The question addressed by these r2SCAN+D3(BJ) calculations in GPAW is at which strain along [100] under uniaxial stress the minimum direct gap of HgO (Pnma) equals 1.81 eV, within a tolerance of 0.01 eV. Only the settings -1.5, -0.75, 0, +0.75 and +1.5 % were available for the runs.

The search begins at 0 %, with a result of 1.84 eV.

The first value lies above the target, but with only one point the direction is unclear. A second run at −0.75 % gives 1.86 eV.

The result moved away from the target, and the search turns to +1.5 %, on the opposite side, which yields 1.78 eV.

According to a straight line through the previous two runs, the target lies at about +0.66 %. At +0.75 %, the setting closest to this, the calculation gives 1.81 eV.

The result lies within the tolerance, and the search is complete after four runs.

The table below lists all runs described above, in the order in which they were made.

```
strain (%)  minimum direct gap (eV)
0                              1.84
−0.75                          1.86
1.5                            1.78
0.75                           1.81
```